A mean nearest-neighbour distance of 1.491 Å, with a tolerance of 0.020 Å, is to be found among 9 crystals that contain nitrogen. Each candidate is calculated separately with PBE+D3(BJ) in VASP. The following table lists the mean atomic mass of the candidates, which is known beforehand.

```
candidate           mean atomic mass (u)
ScB5N6 (R32)                       15.25
Si3N4 (Fd-3m)                      20.04
HfTiBr2N2 (P2_1/m)                 69.03
Al2GaInN4 (Pmm2)                   36.82
InBPN (P3m1)                       42.65
InB7N8 (Imm2)                      18.91
InB5N6 (P-6m2)                     21.08
Al2B2SbAsN2 (Pmm2)                 37.53
AlB5Sb3N3 (C2)                     40.69
```

Previous results on crystals that contain nitrogen were used as a guide. For these, a higher mean atomic mass has mostly been accompanied by a larger mean nearest-neighbour distance.

A first calculation for Si3N4 yields 1.803 Å.

As the result is above the target, ScB5N6 was chosen next for its lower mean atomic mass (15.25 u). This gives 1.508 Å.

With the target of 1.491 Å matched within tolerance, the search ends at this crystal after two runs.